Which of 9 beryllium vacancies in crystals that contain beryllium has a defect formation energy of 2.83 eV, within 0.40 eV? To find out, we calculate the defect formation energy with r2SCAN in the unnamed code, one candidate at a time. The following table gives, for each candidate, the maximum shift of a host atom found in earlier calculations.

```json
[
  {"candidate": "KBe2BO3F2", "crystal structure": "R32", "defect": "Be vacancy, cell of 35 atoms", "max. shift of a host atom (Å)": 0.36},
  {"candidate": "ZrBe5", "crystal structure": "P6/mmm", "defect": "Be vacancy (8-fold site), cell of 53 atoms", "max. shift of a host atom (Å)": 0.08},
  {"candidate": "YNbBe2Si2", "crystal structure": "P-3m1", "defect": "Be vacancy, cell of 23 atoms", "max. shift of a host atom (Å)": 0.13},
  {"candidate": "RbBe2BO3F2", "crystal structure": "R32", "defect": "Be vacancy, cell of 35 atoms", "max. shift of a host atom (Å)": 0.35},
  {"candidate": "Be12Pt", "crystal structure": "I4/mmm", "defect": "Be vacancy (site 2 of 3), cell of 51 atoms", "max. shift of a host atom (Å)": 0.09},
  {"candidate": "MgBe2As2", "crystal structure": "P-3m1", "defect": "Be vacancy, cell of 44 atoms", "max. shift of a host atom (Å)": 0.12},
  {"candidate": "ZnBe5O6", "crystal structure": "Cm", "defect": "Be vacancy (site 5 of 5), cell of 35 atoms", "max. shift of a host atom (Å)": 0.27},
  {"candidate": "Be4Se3S", "crystal structure": "P-43m", "defect": "Be vacancy, cell of 63 atoms", "max. shift of a host atom (Å)": 0.11},
  {"candidate": "BeCdSn2As4", "crystal structure": "I-42m", "defect": "Be vacancy, cell of 31 atoms", "max. shift of a host atom (Å)": 0.18}
]
```

Earlier results for beryllium vacancies in crystals that contain beryllium show that those with a larger maximum shift of a host atom mostly have a higher defect formation energy. We used this to guide our choice of candidates. The first candidate is the Be vacancy in Be12Pt, and its defect formation energy comes out as 0.13 eV. That is too low. The next candidate should have a larger maximum shift of a host atom, so we choose the Be vacancy in BeCdSn2As4, with 0.18 Å, and obtain 2.25 eV. The result is below the target. Following the rule of thumb, we turn to a larger maximum shift of a host atom and try the Be vacancy in ZnBe5O6 (0.27 Å), which gives 8.76 eV. At this point the search comes to an end. The rule and the results so far call for a maximum shift of a host atom between 0.18 Å and 0.27 Å, but every candidate still untried lies outside that range. The closest value obtained was 2.25 eV, for the Be vacancy in BeCdSn2As4.